K2PdC2 (P-3m1): strain along [0001] under uniaxial stress needed for a chosen volume per atom

This search looks for the strain along [0001] under uniaxial stress that brings the volume per atom of K2PdC2 (P-3m1) to 23.53 Å³, within 0.03 Å³, using PET-MAD-S 1.6 in UPET. Runs are possible only at -1.2, 0, +1.2 and +2.4 %.

Starting at 0 %: 23.77 Å³.

Stretching a crystal usually gives it more volume. With the current value too high, that points to -1.2 %, which gives 23.54 Å³. The search ends with this run, as the result lies within the tolerance.